## Mean nearest-neighbour distance among crystals of space group P6_3/mmc

Which of these 15 crystals of space group P6_3/mmc has a mean nearest-neighbour distance of 2.315 Å, within 0.030 Å? Each candidate is calculated in turn, with PBE in GPAW.

Known beforehand: the mean atomic mass of every candidate.

| candidate | mean atomic mass (u) |
|---|---|
| SrTiTe3 | 103.7 |
| Ti3SnC2 | 47.7 |
| AlAuO2 | 64.0 |
| Ba3BiN | 127.0 |
| Li9Sn4 | 41.3 |
| BeCuAs | 49.2 |
| Ti2GeC | 45.1 |
| InI | 120.9 |
| Zr4AlN3 | 54.2 |
| Cr2AlC | 35.7 |
| Hf4AlN3 | 97.9 |
| CaH2 | 14.0 |
| TaGa | 125.3 |
| TlSe | 141.7 |
| NaF | 21.0 |

Earlier data on crystals of space group P6_3/mmc help here. Those with a higher mean atomic mass tend to have a larger mean nearest-neighbour distance. So the mean atomic mass points to the next candidate. The search begins with BeCuAs, whose mean nearest-neighbour distance is 2.384 Å. Too high. Next comes a crystal with a lower mean atomic mass, Li9Sn4 (41.3 u). Result: 2.811 Å. Li9Sn4 breaks the rule of thumb. Its result lies further from the target. Other factors besides the mean atomic mass matter. The search continues. Since the result is too high, the next candidate has a lower mean atomic mass. This is CaH2, with 14.0 u. Its result: 2.325 Å. This is the crystal that was sought.